**Finding the share of Mg replaced by Zn at which MgTe (NiAs type) reaches a target mean nearest-neighbour distance**

At which share of Mg replaced by Zn does the mean nearest-neighbour distance of MgTe (NiAs type) reach 2.9110 Å, within 0.0070 Å? Runs with LDA in CP2K answer this. Only the settings 0, 16.7, 50, 83.3 and 100 % are available for calculation, and no values in between can be run.

A first run at 0 % yields 2.9585 Å. The opening run, at the extreme setting, gave a value above the target. That leaves settings on a single side, and 50 % came next, with a result of 2.8854 Å. A straight line through the last two runs reaches the target at about 32 %. The nearest available setting, 16.7 %, gives 2.9094 Å. This is within the tolerance. The search is complete after three runs.